### Finding the biaxial strain in the (0001) plane that gives RbKSn2O3 (R-3m) a target minimum direct gap

We look for the biaxial strain in the (0001) plane at which RbKSn2O3 (R-3m) has a minimum direct gap of 1.25 eV, within 0.01 eV, and run SCAN calculations in GPAW to find it. We take the crystal structures from relaxations carried out with LDA. A run is possible at -0.8, 0, +0.8 and +1.6 %, and at no setting in between or beyond.

A first run at 0 % returns 1.16 eV. Since the value is too low and one run gives no direction, the next run goes to −0.8 %. It returns 1.11 eV. The last two runs, joined by a straight line, point to about +1.44 %. The closest available setting, +1.6 %, gives 1.24 eV. The result is close enough to the target, and no further run is needed.